Calculations with PBEsol in the unnamed plane-wave code are used to find the thickness of a film with (001) faces that brings the mean nearest-neighbour distance of LiAlO2 (P4_12_12) to 1.7675 Å, within 0.0020 Å. Calculations are available only at the following settings: 4.7, 7.8, 11 and 14.1 Å.

The search begins at 7.8 Å, with a result of 1.7559 Å.

Since the value is too low and its trend unknown, a second run is made at 11 Å. It yields 1.7686 Å.

The value falls inside the tolerance around the target, 1.7675 Å, and the search ends.